We want the density of CoAgSi2 (Pmc2_1) to come to 7.700 g/cm³, give or take 0.090 g/cm³, and we look for the share of Si replaced by Ge that does this. Each run is a PBEsol calculation in VASP 6.6.1. The available settings are 0, 25, 50, 75 and 100 %, and no others can be used for a run.

The starting run at 75 % comes out at 8.121 g/cm³. Since the result is too high and one run gives no direction, we add a run at 50 %. It gives 7.657 g/cm³. At 50 % we get 7.657 g/cm³, which meets the target of 7.700 g/cm³. The search took two runs.